At what pressure does ZrTi (CsCl type) arrive at a Fermi velocity of 3.5 ×10⁵ m/s, give or take 0.1 ×10⁵ m/s? The search below answers this with PBE calculations in Quantum ESPRESSO. Because runs can only be performed at 0, 5, 10 and 15 GPa, the question comes down to choosing among these settings.

Starting at 0 GPa, the calculation returns 3.0 ×10⁵ m/s.

The search began at the edge of the range, where the result turned out too low. That narrowed the options to settings on one side only, and the following run, with 10 GPa, gives 3.5 ×10⁵ m/s. The result sits close enough to the target to count as a hit, and the search finishes after two runs.